**Picking a candidate from crystals of space group Cm with a given formation energy**

We have 15 crystals of space group Cm and want the one whose formation energy is -0.1798 eV/atom, give or take 0.0400 eV/atom. Each candidate is calculated separately with r2SCAN+D3(BJ) in VASP 6.6.1.

Previous calculations have already provided the volume per atom of all candidates, as shown here:

| candidate | volume per atom (Å³) |
|---|---|
| BiSbTe2Se | 31.9 |
| Bi4TeSe5 | 30.1 |
| Bi6Te3Se2S4 | 29.6 |
| Zr2TeSeS2 | 25.7 |
| Ta2W2TeSe7 | 21.9 |
| Sn2Se3S | 25.5 |
| NbSbS4 | 21.9 |
| Sb4As2Te3Se | 29.4 |
| Ta4Se5S3 | 21.3 |
| Ga6TeSe5 | 25.5 |
| W2TeSe2S | 21.2 |
| Ga5InSe6 | 25.3 |
| BiSb5Te9 | 33.1 |
| BiSbTe3 | 33.9 |
| GaB4As2N3 | 13.5 |

For crystals of space group Cm, previous results suggest that the volume per atom and the formation energy tend to rise together. So a candidate with a larger volume per atom is likely to have a higher formation energy as well.

The first candidate is Bi6Te3Se2S4, and its formation energy comes out at -0.3435 eV/atom. Too low. A larger volume per atom should help, so BiSbTe2Se is next, with a volume per atom of 31.9 Å³, and it gives -0.2380 eV/atom. A linear estimate from the last two results suggests a volume per atom of about 33.2 Å³. Among those left, BiSb5Te9 is closest with 33.1 Å³. Its result is -0.1560 eV/atom. So this crystal is the one, found after three runs.